**A search through crystals of space group P6/mmm for a wanted value of Fermi velocity**

We look for a crystal with a Fermi velocity of 5.2 ×10⁵ m/s, give or take 0.1 ×10⁵ m/s, among 10 crystals of space group P6/mmm. The calculations use PBE+rVV10L in VASP and are done for one candidate at a time. Before the search, we gather the mean nearest-neighbour distance of each candidate from earlier calculations into a table.

| candidate | mean nearest-neighbour distance (Å) |
|---|---|
| SrGa2 | 2.8257 |
| YGa2 | 2.6753 |
| MoB2 | 1.9681 |
| NbSi2 | 2.5811 |
| Ti | 2.6957 |
| LuB2 | 2.1185 |
| TaB2 | 2.0057 |
| LaGa2 | 2.7723 |
| NbB2 | 2.0090 |
| YB2 | 2.1673 |

We can be guided by a trend seen before in crystals of space group P6/mmm: those with a larger mean nearest-neighbour distance mostly have a lower Fermi velocity.

The first candidate is NbB2, and its Fermi velocity comes out as 8.2 ×10⁵ m/s. The result is above the target. The next candidate should have a larger mean nearest-neighbour distance, so we take NbSi2 (2.5811 Å) and obtain 7.6 ×10⁵ m/s. We are above the target, so we move to SrGa2, with a larger mean nearest-neighbour distance of 2.8257 Å. Its result is 5.2 ×10⁵ m/s. The result fits the target of 5.2 ×10⁵ m/s, so this is the crystal we wanted. In all, the search took three runs.